I went looking among 12 crystals that contain oxygen for one with a bulk modulus of 51.10 GPa (tolerance 5.00 GPa), running VASP with PBE on one candidate after another.

I already had the formation energy of every candidate from previous calculations, listed below.

```
candidate           formation energy (eV/atom)
InCuO2 (R-3m)                          −1.1417
IrWO4 (Cmmm)                           −1.3599
CuSbSO (R3m)                           −0.5207
Ca4Al6SO12 (I-43m)                     −3.0061
Cu3AgSO (R3m)                          −0.2466
Ba2ZrNbO6 (Fm-3m)                      −3.0879
Na2TaNbO6 (P4/mmm)                     −2.5874
NaLiCu2O4 (P-1)                        −1.0316
Li2PbTeO6 (R3)                         −1.3307
Mg2ZrHfO6 (R3)                         −3.1575
YO (rock salt)                         −2.8113
Sr2TiSnO6 (P4/mmm)                     −2.6637
```

Earlier results for crystals that contain oxygen show that those with a higher formation energy mostly have a lower bulk modulus, so I used that to guide my choice.

I began with NaLiCu2O4 and found a bulk modulus of 69.00 GPa. The result exceeded the target, and a candidate with a higher formation energy was chosen, CuSbSO at −0.5207 eV/atom. This gave 70.55 GPa. With CuSbSO I ended up further from the target, which the rule of thumb didn't predict. Other factors besides formation energy must matter. I kept going. Since we are above the target, we move to a higher formation energy. Cu3AgSO, at −0.2466 eV/atom, gives 51.49 GPa. That makes this the crystal I was after, matching 51.10 GPa closely enough.